Which biaxial strain in the (001) plane gives Al5Ga3N8 (Cm) the band gap we want?

Calculations with PBEsol, run in VASP 6.6.1, are used here to find the biaxial strain in the (001) plane that brings the band gap of Al5Ga3N8 (Cm) to 3.25 eV within 0.01 eV. The search is confined to -1.5, -1, -0.5 and 0 %, as these are the only settings at which runs can be made.

At 0 %, the starting point, the result is 3.21 eV. With the first run at a limit of the range and its value too low, the remaining candidates all lie on one side. Trying -0.5 % next gives 3.25 eV. Close enough: the search is complete.